Among 9 crystals that contain carbon, I am looking for one with a cohesive energy of 3.76 eV/atom, within 0.01 eV/atom. I calculate the cohesive energy one candidate at a time with Hartree-Fock in VASP 6.6.1. The starting point was a set of structures relaxed earlier with r2SCAN+rVV10.

The following table lists the known mean atomic mass for each candidate.

| candidate | structure | mean atomic mass (u) |
|---|---|---|
| BeC2 | rutile | 11.01 |
| CO2 | rutile | 14.67 |
| CS2 | rutile | 25.38 |
| CO2 | Cmce | 14.67 |
| CO2 | P4_2/mnm | 14.67 |
| Mg3BeC8 | Immm | 14.83 |
| MgBeC4 | Cmmm | 13.56 |
| CO2 | Pbcn | 14.67 |
| MgC2 | rutile | 16.11 |

I used a trend from earlier results for crystals that contain carbon. Those with a higher mean atomic mass mostly have a lower cohesive energy.

Starting with CO2 (Pbcn), I get 3.53 eV/atom for the cohesive energy. Since the result is too low, I moved to MgBeC4, whose mean atomic mass is lower at 13.56 u. The result is 3.76 eV/atom. This crystal is the one that matches the target of 3.76 eV/atom, so the search is complete.